Pressure and the maximum zone-centre phonon frequency without LO shift of LiGa2Pd (Heusler)

This section asks one question. What pressure gives LiGa2Pd (Heusler) a maximum zone-centre phonon frequency without LO shift of 333.1 cm⁻¹, within 4.0 cm⁻¹? Runs with PET-OMat-S in UPET settle it. The available settings are 0, 5, 10 and 15 GPa. No others can be used.

We start at 15 GPa. The result is 416.1 cm⁻¹. The search started from an extreme setting. That run gave a value that was too high. All remaining settings therefore lie on one side. The next choice was 5 GPa, which gave 367.7 cm⁻¹. A linear estimate from the last two runs points to about -2.1 GPa. We run the closest setting, 0 GPa, and get 335.8 cm⁻¹. The result lies within the tolerance. No further runs are needed.